Using CP2K with PBE+D3(BJ), 13 crystals of space group P3m1 that contain sulfur are screened one at a time for a band gap of 2.64 eV, within 0.10 eV. All geometries come from an earlier relaxation with PBE. Each candidate's mean atomic mass is available beforehand, as listed here.

<table>
<tr><th>candidate</th><th>mean atomic mass (u)</th></tr>
<tr><td>Hg6SeS5</td><td>120.2</td></tr>
<tr><td>Hg8Te3SeS4</td><td>137.2</td></tr>
<tr><td>CuInS2</td><td>60.6</td></tr>
<tr><td>Zn6SeS5</td><td>52.6</td></tr>
<tr><td>Cd6SeS5</td><td>76.1</td></tr>
<tr><td>Mg3SeS2</td><td>36.0</td></tr>
<tr><td>Zn3SeS2</td><td>56.5</td></tr>
<tr><td>Mg2Zn3CdSe5S</td><td>65.3</td></tr>
<tr><td>Mg8Te3SeS4</td><td>49.0</td></tr>
<tr><td>InAgSO</td><td>67.7</td></tr>
<tr><td>Cd2Hg2SeS3</td><td>100.1</td></tr>
<tr><td>Zn2Hg2SeS3</td><td>88.4</td></tr>
<tr><td>Mg6SeS5</td><td>32.1</td></tr>
</table>

Within crystals of space group P3m1 that contain sulfur, the mean atomic mass and the band gap have tended to move in opposite directions: those with a higher mean atomic mass mostly have a smaller band gap. This informs the choice.

A first calculation for Mg3SeS2 returns 2.46 eV.

Too low. Moving to a lower mean atomic mass, the next candidate is Mg6SeS5 (32.1 u), which gives 2.66 eV.

The crystal meets the requirement, so no further candidates are checked. Total: two runs.